Goal: find the biaxial strain in the (010) plane at which the mean nearest-neighbour distance of Ga4AgAu (Pmn2_1) equals 2.655 Å to within 0.002 Å. Method: PBEsol calculations in GPAW 26.7.0. The available settings are -0.8, 0, +0.8 and +1.6 %. Values between them cannot be run.

At 0 %, the first run gives 2.644 Å. The next run uses +0.8 % and gives 2.655 Å. This choice follows from two facts: the value so far is too low, and stretching a crystal usually moves its atoms apart. With 2.655 Å at +0.8 %, the target of 2.655 Å is met.